## Searching crystals that contain nitrogen for a target minimum optical phonon frequency

We look for a minimum optical phonon frequency of 99.72 cm⁻¹, within 3.00 cm⁻¹, among 12 crystals that contain nitrogen. Each candidate is calculated in turn with PBE+D3(BJ) in SIESTA 5.4.2. The mean nearest-neighbour distance of each candidate is known from earlier calculations:

| candidate | mean nearest-neighbour distance (Å) |
|---|---|
| GaInAsN (I2_12_12_1) | 2.2063 |
| MgSnN2 (R3m) | 2.0657 |
| ZnSiN2 (R-3m) | 1.9919 |
| MgGeN2 (R-3m) | 2.0998 |
| InN (wurtzite) | 2.1876 |
| MgGeN2 (R3m) | 1.8974 |
| ZnSnN2 (R-3m) | 2.2482 |
| Al3As2N (I-4m2) | 2.2211 |
| Ga3As2N (I-4m2) | 2.2691 |
| GaInN2 (R3m) | 2.0150 |
| In3As2N (I-4m2) | 2.4596 |
| AlGa2P2N (Imm2) | 2.1754 |

To choose among the candidates, we use what earlier results show for crystals that contain nitrogen: a larger mean nearest-neighbour distance mostly comes with a lower minimum optical phonon frequency.

For MgGeN2 (R-3m), the first candidate, the result is 223.89 cm⁻¹.

Too high, so a larger mean nearest-neighbour distance is wanted next. In3As2N, with 2.4596 Å, gives 36.09 cm⁻¹.

Below the target. Next is ZnSnN2, with a mean nearest-neighbour distance of 2.2482 Å, which is smaller. The calculation gives 97.03 cm⁻¹.

That matches the target 99.72 cm⁻¹ within the tolerance, and the search ends after three runs.